# Choice of biaxial strain in the (0001) plane for a target volume per atom of GaInAsP (P3m1)

For GaInAsP (P3m1), the biaxial strain in the (0001) plane giving a volume per atom of 25.93 Å³ (within 0.06 Å³) is determined by PBE calculations in VASP. The available settings are limited to 0, +1, +2 and +3 %.

We start at 0 % and obtain 25.13 Å³.

As the value is too low and stretching a crystal usually gives it more volume, the next run uses +2 %. The result is 25.93 Å³.

With the target of 25.93 Å³ met within tolerance, no further run is needed. The search took two runs.